The pressure is varied for LiAlO2 (R-3m). The aim is a minimum direct gap of 7.0 eV, with a tolerance of 0.1 eV. FLEUR computes each run with LDA (VWN). The structures used here come from a relaxation with PBE. Only the following settings can be computed: 0, 3, 6 and 12 GPa.

We start at 0 GPa. The result is 6.2 eV. An extreme setting was tried first. The value there is too low. Only one direction is left open. Setting 3 GPa is run next. It yields 6.5 eV.

Draw a straight line through the last two points. It meets the target near 8.0 GPa. At 6 GPa, the closest setting, we get 6.7 eV. From the last two runs, a straight line gives about 10.5 GPa. We take 12 GPa, the nearest setting. It returns 7.0 eV. Target reached: at 12 GPa, the value is 7.0 eV. The search needed four runs.